We look for a crystal among 12 crystals of space group R-3m whose mean nearest-neighbour distance is 2.60 Å, to within 0.02 Å. Each candidate is calculated in turn with EAM, using LAMMPS 22 Jul 2025. To guide the choice, the table below gives the known mean atomic mass of every candidate.

```
candidate  mean atomic mass (u)
AgMo                        102
CuAu4                       170
Co2Ni2Pt                     86
Al4CoNi3                     43
Fe2Co3Ni3                    58
Ni2PdPt                     105
Fe3Pd2                       76
AgW3                        165
Co4AgPd3                     83
Zr2Ta3                      145
AlAg4                        92
Fe4Co                        56
```

For crystals of space group R-3m, previous results indicate that the mean nearest-neighbour distance is mostly larger where the mean atomic mass is higher. This trend is used to choose candidates. We start with Zr2Ta3, which gives 2.90 Å. To bring the value down, we go to a lower mean atomic mass. The candidate Fe3Pd2, at 76 u, gives 2.60 Å. Since this is within the tolerance of the target, no further crystals need to be examined.